The aim here is to find the strain along [110] under uniaxial stress that gives Zr3HfO8 (I-42m) a transverse strain of 0.353 % within 0.070 %. All calculations were done with PBEsol in Quantum ESPRESSO 7.5. Only -2, -1, +1 and +2 % can be used as settings.

At +2 %, the first calculation yields −0.637 %. At this point the result was too low. It is known that a crystal that is stretched in one direction usually shrinks across it, so the next run used −1 % and gave 0.345 %. The value is within the tolerance, so the search was complete after two runs.